Among 10 crystals that contain ruthenium, which has a formation energy of 0.29 eV/atom? We accept a deviation of 0.07 eV/atom. The formation energy comes from PBE calculations in Quantum ESPRESSO 7.5, one candidate at a time. We already know the mean nearest-neighbour distances from earlier calculations. They are:

\begin{tabular}{lr}
\hline
candidate & mean nearest-neighbour distance (Å) \\
\hline
Hf3CoRu2As3 (Amm2) & 2.5442 \\
Fe2RuBiO6 (R3) & 1.9958 \\
Ti2Al3PtRu4 (R3m) & 2.5913 \\
RuMoN2 (P-6m2) & 2.1427 \\
NbCoRuMo (Pmmm) & 2.6997 \\
La3Al2RuO9 (P4/mmm) & 2.0759 \\
RbScRu2O6 (P4/mmm) & 2.0921 \\
Al4CoNiRu2 (R-3m) & 2.5274 \\
PdRu (P4/mmm) & 2.7084 \\
CoPtRu2Si8 (R-3m) & 2.3885 \\
\hline
\end{tabular}

Earlier results on crystals that contain ruthenium show mean nearest-neighbour distance and formation energy rising together in most cases. So a larger mean nearest-neighbour distance points to a higher formation energy.

The first calculation, for Fe2RuBiO6, gives a formation energy of -1.05 eV/atom.

That is too low. So we take a crystal with a larger mean nearest-neighbour distance: CoPtRu2Si8, at 2.3885 Å. It gives -0.35 eV/atom.

Since the value is too low, the next candidate has a larger mean nearest-neighbour distance. That is Ti2Al3PtRu4, with 2.5913 Å. Its result is -0.84 eV/atom.

With Ti2Al3PtRu4, the value moved away from the target. So the mean nearest-neighbour distance does not settle the result by itself. We keep searching. Since the value is too low, the next candidate has a larger mean nearest-neighbour distance. That is PdRu, with 2.7084 Å. Its result is 0.28 eV/atom.

This crystal fits. No further candidate is needed.